Which share of Si replaced by Ti gives SiO2 (P3_221) a volume per atom of 14.6 Å³, to within 0.3 Å³? We find out by calculating with PBEsol in Quantum ESPRESSO 7.5. Here the calculations cover 0, 33.3, 66.7 and 100 % and no other settings.

Our first try is at 100 %, and it comes out at 19.7 Å³. Starting at an end of the range, we get a value that is too high. That leaves one direction to search in. 66.7 % comes next and gives 17.6 Å³.

The linear estimate from the last two runs puts the target at about 19 %. So we go to 33.3 %, the nearest setting we have, which gives 14.7 Å³. That is within the tolerance, so we stop here after three runs.